Calculations with PBEsol in Quantum ESPRESSO are used to find out which biaxial strain in the (0001) plane brings the density of Co5Cu3 (R-3m) to 9.09 g/cm³, to within 0.01 g/cm³. No settings other than 0, +0.75, +1.5 and +2.25 % can be used in the calculations.

Starting at +1.5 %, the calculated value is 9.18 g/cm³.

At this stage the value is too high. Since stretching a crystal usually lowers its density, the search moved to +2.25 %, and the calculation there gave 9.09 g/cm³. This is within the tolerance of the target, so the search ends here.